## Which share of Pt replaced by Au gives Pt (fcc) the wanted volume per atom

We look for the share of Pt replaced by Au that brings the volume per atom of Pt (fcc) to 17.16 Å³ (tolerance 0.04 Å³), calculating with EAM in LAMMPS. Runs are only possible at the settings 0, 25, 50, 75 and 100 %.

The search begins at 25 %, with a result of 16.14 Å³. The result lies below the target. To find the direction, a second run at 0 % follows, giving 15.71 Å³. A straight line through the two latest runs hits the target near 84 %, so the next run is at 75 %. It gives 17.25 Å³. The target is bracketed by 25 % and 75 %. Running at 50 % yields 17.04 Å³. Neither 50 % nor 75 % gives a result within the tolerance, although the target 17.16 Å³ lies between them and no setting lies in between. Of the two, 75 % is closer, with 17.25 Å³. A linear estimate places the target at about 64 %.